## Finding the strain along [1-100] under uniaxial stress that gives SnSe2 (CdI2 type) the wanted minimum direct gap

This entry searches for the strain along [1-100] under uniaxial stress at which the minimum direct gap of SnSe2 (CdI2 type) is 1.360 eV, allowing 0.020 eV. r2SCAN+D3(BJ) calculations in the unnamed plane-wave code supply the values. For reference, the settings that can be run are 0, +0.75, +1.5 and +2.25 %. Values in between cannot be computed directly.

I start at 0 %, which gives 1.476 eV. The value from the first run, taken at an end of the range, was too high. The settings left to try all lie on the same side of it. Of these, +1.5 % is next, with a result of 1.394 eV.

A linear estimate from the last two points puts the target near +2.12 %. I run at +2.25 %, the closest setting, and get 1.310 eV. No setting reaches the target of 1.360 eV within the tolerance. The neighbouring settings +1.5 % and +2.25 % give results on either side of it, but neither is close enough. The closest is +1.5 %, with 1.394 eV. A straight line between the two results reaches the target at about +1.80 %.

The table below lists all runs described above, in the order in which they were made.

```json
[
  {"strain (%)": 0, "minimum direct gap (eV)": 1.476},
  {"strain (%)": 1.5, "minimum direct gap (eV)": 1.394},
  {"strain (%)": 2.25, "minimum direct gap (eV)": 1.310}
]
```